## Finding a target formation energy among crystals that contain vanadium

There are 10 crystals that contain vanadium to choose from, and the goal is a formation energy of -2.030 eV/atom within 0.100 eV/atom. Candidates are calculated in turn with PBEsol in the unnamed plane-wave code.

Here is the mean nearest-neighbour distance of each candidate, taken from earlier calculations:

| candidate | structure | mean nearest-neighbour distance (Å) |
|---|---|---|
| VWC | I-4m2 | 2.003 |
| VGe2Sn | Pmm2 | 2.560 |
| VCd3 | I4/mmm | 2.960 |
| VMo3 | Immm | 2.670 |
| Nb2VC | P6_3/mmc | 2.331 |
| Y2V2AlSb | Amm2 | 2.766 |
| V6BC3 | Amm2 | 2.072 |
| Li4VCO6 | C2 | 1.661 |
| Ti3VO8 | P6_3mc | 1.923 |
| TaNbVO6 | C2/m | 1.972 |

For crystals that contain vanadium, earlier results link a larger mean nearest-neighbour distance to a higher formation energy in most cases. This is used to pick the next candidate. I started with V6BC3 and got a formation energy of -0.560 eV/atom. That is too high, so the next pick has a smaller mean nearest-neighbour distance: Li4VCO6, with 1.661 Å. It gives -2.044 eV/atom. That matches the target within the tolerance, so the search stops with this crystal.